The task is set for CaRuPbBiO6 (F-43m). At which pressure does its volume per atom come to 13.47 Å³, within 0.07 Å³? Calculations with PBEsol in VASP 6.6.1 are used to answer this. Runs are possible only at 0, 5, 10 and 15 GPa.

At 5 GPa, a first value of 13.89 Å³ is obtained.

The present value is too high. The side to search is set by a known relation: pressure lowers the volume per atom. Accordingly 10 GPa is used. It yields 13.50 Å³.

The target of 13.47 Å³ is therefore reached within the tolerance. The search stops here.